**Finding the biaxial strain in the (001) plane at which MnIn2O4 (spinel) reaches a target strain normal to the plane**

This workflow looks for the biaxial strain in the (001) plane that brings the strain normal to the plane of MnIn2O4 (spinel) to −1.2 %, allowing a deviation of 0.2 %, and answers the question with PET-OMat-S calculations in UPET. The available settings are -1.5, -0.75, +0.75 and +1.5 %, and runs at any other setting are not possible.

The search begins at −0.75 %, where the calculation gives 1.0 %.

The latest result is too high. The next setting is taken from the side indicated by the fact that a crystal that is stretched in a plane usually gets thinner across it, so the search proceeds to +0.75 %, where the value is −0.9 %.

The value approached the target but did not reach it, so the next run is made further along, at +1.5 %, giving −1.8 %.

No available setting meets the tolerance. The target of −1.2 % lies between the results of the neighbouring settings +0.75 % and +1.5 %, but both miss it by too much. Of the two, +0.75 % comes closest with −0.9 %, and linear interpolation places the target at roughly +1.00 %.